## Finding a wanted mean nearest-neighbour distance among crystals that contain lanthanum

Aim: among 12 crystals that contain lanthanum, find one with a mean nearest-neighbour distance of 2.51 Å, within 0.02 Å. Candidates are calculated one by one with SevenNet-0 in SevenNet. Below, the mean atomic mass of each candidate, known in advance.

```
candidate            mean atomic mass (u)
La4PClO4 (C2/m)                     68.61
La3Y3TaNbO14 (P1)                   53.70
LaRu2Ge2 (I4/mmm)                   97.26
La2NiSiO6 (P4/mmm)                  46.06
LaAl3Cu (I4mm)                      56.68
LaAlO3 (P3m1)                       42.78
La2Ga5In5Ni (I-4m2)                 96.86
LaCrO3 (P6_3/mmc)                   47.78
SrLiLaZr3O9 (P3m1)                  43.41
CaLaTi2O6 (Fm-3m)                   37.07
LaNi2Si2 (I4/mmm)                   62.49
La2VAlO6 (P4/mmm)                   45.17
```

The choice is guided by earlier results for crystals that contain lanthanum: a higher mean atomic mass has mostly come with a larger mean nearest-neighbour distance.

First candidate: La2NiSiO6, with a mean nearest-neighbour distance of 2.00 Å.

The result is too low. Next comes La4PClO4, whose mean atomic mass is higher (68.61 u). It gives 2.53 Å.

That matches the target of 2.51 Å, so this is the crystal sought, found after two runs.